The biaxial strain in the (001) plane at which the basal-plane Drude plasma energy of YSe (rock salt) reaches 6.36 eV, within 0.03 eV, is sought by calculations with r2SCAN in the unnamed code. No settings other than -2, -1, +1 and +2 % can be used for runs.

The first run, at −2 %, gives 6.74 eV.

The first run was made at one end of the available settings, and its value was too high. Only settings on one side remain, so +1 % was run next. It gave 6.34 eV.

This is within the tolerance, and the search ends after two runs.